Determination of the biaxial strain in the (0001) plane that sets the density of SiO2 (P3_221)

Calculations with PBE in VASP 6.6.1 determine which biaxial strain in the (0001) plane brings the density of SiO2 (P3_221) to 2.450 g/cm³, within 0.009 g/cm³. The settings at which a run can be performed are 0, +1, +2 and +3 %, and no intermediate values are available.

The first run, at 0 %, gives 2.476 g/cm³. So far the result is too high. It is known that stretching a crystal usually lowers its density. The next setting is therefore +2 %, and it yields 2.391 g/cm³. A straight line through the two latest results gives about +0.6 %. The nearest setting that can be used is +1 %. It gives 2.433 g/cm³. Neither 0 % nor +1 % reaches the tolerance, although the target of 2.450 g/cm³ lies between their results and the two settings are neighbours. The search therefore ends without a match. Closest: +1 %, with 2.433 g/cm³. By linear interpolation, the target would be reached at about +0.6 %.